Finding the biaxial strain in the (001) plane that gives Y2Tl2S3O (Pm) a chosen band gap

Our task is to find the biaxial strain in the (001) plane for which the band gap of Y2Tl2S3O (Pm) comes to 1.22 eV, allowing a deviation of 0.01 eV. The calculations are done with PBEsol in Quantum ESPRESSO. Keep in mind that the search is limited to the settings -2, -1, 0, +1 and +2 %, because runs can only be carried out at these.

At 0 %, the starting point, the calculation yields 1.25 eV. We are above the target. To learn which way to go, we need a second run, and at +2 % it gives 1.31 eV. Drawing a straight line through the last two results, we expect the target near −1.0 %. We take the closest setting we can, −1 %, and get 1.22 eV. This result meets the target within the tolerance, so we stopped the search at this point.